This section asks one question. What pressure gives YScAlN3 (Imm2) a lattice parameter c of 9.3613 Å, within 0.0080 Å? Runs with MACE-MPA-0+D3(BJ) in MACE settle it. We can compute results at 0, 4, 8 and 12 GPa, and at no other setting.

First, a run at 8 GPa. It gives 9.3086 Å.

The value so far is too low. It is known that pressure usually shortens the lattice parameters. The next run therefore used 4 GPa and gave 9.3588 Å. The value falls within the tolerance. The search took two runs in all.